## Finding the pressure that gives WMoO4 (Cm) a target volume per atom

We determine the pressure at which WMoO4 (Cm) has a volume per atom of 10.899 Å³. The tolerance is 0.030 Å³. Calculations use rev-vdW-DF2 as implemented in CP2K 2026.2. Calculations are available only at 0, 1, 2, 3 and 4 GPa.

We start at 4 GPa. This gives 10.776 Å³. The result to date is too low. The next step follows from the fact that pressure lowers the volume per atom. Setting 2 GPa gives 11.000 Å³. The last two runs define a straight line. This line meets the target at about 2.9 GPa. We use 3 GPa, the nearest available setting, and obtain 10.880 Å³. The target, 10.899 Å³, is thus met within the tolerance. In total the search took three runs.